The question addressed was at which biaxial strain in the (100) plane the mean nearest-neighbour distance of FeCu2SnSe4 (Fmm2) attains 2.4438 Å, within 0.0010 Å. It was answered by MACE-MPA-0 calculations performed with MACE. Calculations can be performed only at the following settings: -2.4, -1.6, -0.8 and 0 %.

Initially, 0 % was used, and 2.4544 Å was obtained. A value that is too high has been obtained up to this point. Since stretching a crystal usually moves its atoms apart, the setting -1.6 % is selected next, and the result is 2.4390 Å. A straight line through the last two runs reaches the target at about -1.10 %. The nearest available setting, -0.8 %, was used next and gave 2.4465 Å. The target of 2.4438 Å is bracketed by the results for -1.6 % and -0.8 %, two neighbouring settings, yet it is not met within the tolerance by either. Of the two, -0.8 % comes closest, with 2.4465 Å. If a straight line is drawn between the results, the target is reached at about -1.09 %.